To pin down the biaxial strain in the (0001) plane at which ZnBeTeSe (P3m1) had a mean nearest-neighbour distance of 2.333 Å, within 0.001 Å, a series of optB86b-vdW+U runs was made in VASP. Only a fixed set of settings was available for the simulations: -1.5, -1, -0.5 and 0 %.

The search began at −0.5 %, which gave 2.342 Å. With the current value too high, the search drew on a basic fact: stretching a crystal usually moves its atoms apart. Following it, the next run was made at −1.5 % and gave 2.333 Å. This result fell within the tolerance, so no further runs were needed. In all, the search took two runs.